Tuning the volume per atom of Zr3CN (R-3) by strain along [0001] under uniaxial stress

The aim is to find the strain along [0001] under uniaxial stress that brings the volume per atom of Zr3CN (R-3) to 14.686 Å³, within 0.010 Å³. Each run is a PBEsol calculation in the unnamed plane-wave code. For reference, the available settings are -1.6, -0.8, 0, +0.8 and +1.6 %, and no others.

Starting at +0.8 %, the calculation gives 14.631 Å³. The current value is too low. From physics, stretching a crystal usually gives it more volume, so the search steps to +1.6 %. This gives 14.689 Å³. The value is now close enough to 14.686 Å³, and the search ends after two runs.